The task is to find, among 15 crystals of space group P-4m2 that contain tellurium, a crystal with an elastic constant C13 of 32 GPa, to within 1 GPa. Each candidate is calculated separately with PET-OMAD-S in UPET.

The table below lists the mean nearest-neighbour distance of each candidate from earlier calculations.

```
candidate    mean nearest-neighbour distance (Å)
Zn4Te3Se                                   2.569
Pt2PbTeS2                                  2.452
KNaHgTe2                                   3.068
ZnCd3Te4                                   2.750
ZnHg3Te4                                   2.756
Zn2TeSe                                    2.507
ZnCd2HgTe4                                 2.752
NaLiHgTe2                                  2.898
Zn6Te4SeS                                  2.523
NaAgHgTe2                                  2.884
Zn6Te3SeS2                                 2.453
Cd2TeS                                     2.616
MgZnTe2                                    2.681
Hg2TeSe                                    2.712
In3CuSb2Te2                                2.720
```

Among crystals of space group P-4m2 that contain tellurium, a larger mean nearest-neighbour distance has mostly gone with a lower elastic constant C13 in earlier results. The search uses this to choose candidates.

The search begins with ZnCd2HgTe4, which gives 36 GPa. We need a lower value and therefore a larger mean nearest-neighbour distance. The next candidate, NaAgHgTe2 (2.884 Å), yields 31 GPa. This crystal is the one that was looked for, and the search ends.